# Strain along [11-20] under uniaxial stress as a means of setting the transverse strain of NaLi2H3 (P-3m1)

This page records a search for the strain along [11-20] under uniaxial stress that brings the transverse strain of NaLi2H3 (P-3m1) to -0.11 % (tolerance 0.03 %), using PBEsol as implemented in Quantum ESPRESSO. Calculations are available only at -2, -1, +1 and +2 %.

A first calculation at -2 % gives a value of 0.26 %. So far the value is too high. It is known that a crystal that is stretched in one direction usually shrinks across it. The search therefore continues with -1 %, and the result is 0.13 %. A straight line through the last two runs reaches the target at about +0.8 %. The nearest available setting, +1 %, gives -0.13 %. The tolerance is satisfied with this run, which concludes the search after three runs.

The complete set of runs, in the order in which they were made, is given in the following table.

```
strain (%),transverse strain (%)
-2,0.26
-1,0.13
1,-0.13
```